**Finding the biaxial strain in the (110) plane that gives Al2PN (P-4m2) a chosen volume per atom**

At which biaxial strain in the (110) plane does the volume per atom of Al2PN (P-4m2) reach 15.34 Å³, within 0.02 Å³? We answer this with PBE calculations in the unnamed plane-wave code. Our calculations admit no settings other than 0, +0.8, +1.6 and +2.4 %.

We begin at 0 % and obtain 15.07 Å³. So far the value is too low. Given that stretching a crystal usually gives it more volume, the search turns to +1.6 %, where the calculation yields 15.33 Å³. Here the result reaches the target of 15.34 Å³ within the tolerance, and the search ends.